**Searching single layers for a target ionisation energy**

Looking among 12 single layers for an ionisation energy of 6.75 eV within 0.07 eV. Ionisation energy is calculated for one candidate at a time, with HSE06 in VASP. Relaxation of the structures was done earlier, with PBE+D3(BJ).

The band gap of each candidate is known from earlier calculations.

```
candidate  band gap (eV)
Sb2TeSeS            1.06
Cd2AsI              1.07
HfS2                2.03
AlCl3               6.99
ZrSe2               1.06
WMo3S8              2.40
GeAsSe              2.78
PtSnS4              2.15
BiI3                3.31
Bi4Te3Se3           1.44
BiSbI6              2.92
SnSe2               1.42
```

Earlier results for single layers show that those with a larger band gap mostly have a higher ionisation energy. This guides the choice.

First candidate: BiI3, ionisation energy 7.09 eV. This is too high, so a crystal with a smaller band gap is taken next: GeAsSe, whose band gap is 2.78 eV. It gives 6.24 eV. Linear estimate from the last two results: band gap about 3.10 eV. Closest remaining is BiSbI6, at 2.92 eV, giving 6.69 eV. This crystal lies within tolerance of the target, and the search is complete.